Target minimum direct gap among crystals of space group Cm

Among 11 crystals of space group Cm, one with a minimum direct gap of 1.43 eV (tolerance 0.04 eV) is sought. Each candidate is calculated in turn with r2SCAN+rVV10 in VASP 6.6.1. All structures had been relaxed with PBE+D3(BJ) first. The table gives the known mean atomic mass for every candidate.

\begin{tabular}{lr}
\hline
candidate & mean atomic mass (u) \\
\hline
In4TeSeS2 & 91 \\
WMo3S8 & 61 \\
WMoTe3S & 116 \\
Al2TeSe & 65 \\
Ga6Se5S & 70 \\
GaIn3Te2Se2 & 103 \\
W4Te3Se5 & 126 \\
Ga2TeSe & 87 \\
InBi2SbTe3Se3 & 127 \\
GaB3PN3 & 22 \\
ZnSn5O6 & 63 \\
\hline
\end{tabular}

Earlier results for crystals of space group Cm show that those with a higher mean atomic mass mostly have a smaller minimum direct gap. This guides the choice. For InBi2SbTe3Se3, tried first, the minimum direct gap comes out at 0.46 eV. Below the target, so a lower mean atomic mass is needed: WMo3S8, at 61 u, gives 1.53 eV. A linear estimate places the target near a mean atomic mass of 67 u. Of the remaining candidates, Al2TeSe (65 u) is closest and yields 1.34 eV. The result is too low. ZnSn5O6, with the lower mean atomic mass of 63 u, follows and gives 1.43 eV. So this crystal is the one sought.